**Screening crystals of three elements for a chosen band gap**

Among 13 crystals of three elements, we look for one whose band gap equals 2.8 eV to within 0.2 eV. The band gap is calculated with HSE06 in the unnamed code, one candidate after another. The crystal structures used here had been relaxed beforehand with r2SCAN. For each candidate the mean atomic mass is already known, as the following table shows.

```json
[
  {"candidate": "Al2SbAs (Pmn2_1)", "mean atomic mass (u)": 63},
  {"candidate": "AlAgO2 (R-3m)", "mean atomic mass (u)": 42},
  {"candidate": "BaMg2Ge2 (I4/mmm)", "mean atomic mass (u)": 66},
  {"candidate": "InCuTe2 (R3m)", "mean atomic mass (u)": 108},
  {"candidate": "CaBe3O4 (I-42m)", "mean atomic mass (u)": 16},
  {"candidate": "NbVNi4 (Pmmn)", "mean atomic mass (u)": 63},
  {"candidate": "AuRhSn2 (P-3m1)", "mean atomic mass (u)": 134},
  {"candidate": "BaSnO3 (cubic perovskite)", "mean atomic mass (u)": 61},
  {"candidate": "Ca2Nb2O7 (C2/m)", "mean atomic mass (u)": 34},
  {"candidate": "InCuO2 (R-3m)", "mean atomic mass (u)": 53},
  {"candidate": "Ta3WMo2 (P4/mmm)", "mean atomic mass (u)": 153},
  {"candidate": "TlAgTe (P-6m2)", "mean atomic mass (u)": 147},
  {"candidate": "Zn5Cd2Se7 (R3m)", "mean atomic mass (u)": 79}
]
```

Our choice is guided by earlier results for crystals of three elements, in which a higher mean atomic mass mostly went along with a smaller band gap.

The search opens with Ca2Nb2O7, whose calculated band gap is 5.7 eV. As the last result is too high, we pick Zn5Cd2Se7, whose mean atomic mass of 79 u is higher, and find 1.8 eV. The straight line through the two most recent results reaches the target at a mean atomic mass of about 67 u. Choosing the nearest remaining crystal, BaMg2Ge2 with 66 u, we find 0.0 eV. The result for BaMg2Ge2 moved away from the target, against the rule of thumb, so the mean atomic mass is evidently not all that counts. We nevertheless continue the search. As the last result is too low, we pick AlAgO2, whose mean atomic mass of 42 u is lower, and find 2.8 eV. Since this is within the tolerance of the target, this crystal is the one we were looking for.